Calculations with SCAN in VASP were used to find the biaxial strain in the (10-10) plane at which Sc3Al3Ga5BN12 (P31m) has a minimum direct gap of 2.55 eV, within 0.01 eV. The geometries come from an earlier relaxation with r2SCAN. Runs can be performed at -3, -2, -1 and 0 %, and at no other setting.

We started at −1 % and obtained 2.64 eV. The result exceeded the target. A second run at −3 % was needed to see which way to move, and it gave 2.55 eV. This meets the tolerance. In total, the search required two runs.